**Controlling the transverse strain of Ti2Ta2AlRu5 (Amm2) through the strain along [001] under uniaxial stress**

To locate the strain along [001] under uniaxial stress giving a transverse strain of −0.61 % (within 0.07 %) for Ti2Ta2AlRu5 (Amm2), a series of MACE-MPA-0 calculations was run in MACE 0.3.16. The grid of settings comprised -2, -1, +1 and +2 % only.

The search began at +1 %, where the value was −0.32 %. The value obtained so far was too high. Since a crystal that is stretched in one direction usually shrinks across it, the next run used +2 %, which gave −0.62 %. This agreed with the target of −0.61 % within the tolerance, and no more runs were needed after two runs.